At which biaxial strain in the (0001) plane does the effective hole mass of YOF (R-3m) come to 2.78 mₑ, within 0.03 mₑ? I answered this with calculations using PBE in VASP. I took the geometries from a prior relaxation with PBEsol. Only -2.4, -1.2, 0, +1.2 and +2.4 % can be used as settings.

At 0 %, the first calculation yields 2.68 mₑ.

Because the result is too low and a single point gives no direction, the next run was at -1.2 %. It yields 2.80 mₑ. That is close enough to the target of 2.78 mₑ, and no further runs were needed.